Finding the biaxial strain in the (001) plane that gives Mg4Te3S (Cm) a chosen maximum zone-centre phonon frequency without LO shift

The biaxial strain in the (001) plane is varied for Mg4Te3S (Cm). The aim is a maximum zone-centre phonon frequency without LO shift of 303.9 cm⁻¹, with a tolerance of 0.7 cm⁻¹. The unnamed code computes each run with PBEsol. Only the following settings can be computed: -1.5, -0.75, 0, +0.75 and +1.5 %.

First run: at −0.75 %, the value is 310.9 cm⁻¹. This is too high. One run does not show which way to go. A second run at −1.5 % gives 314.3 cm⁻¹. From the last two runs, a straight line gives about +0.79 %. We take +0.75 %, the nearest setting. It returns 304.3 cm⁻¹. This is within tolerance. The answer is +0.75 %, where the value is 304.3 cm⁻¹. The search used three runs.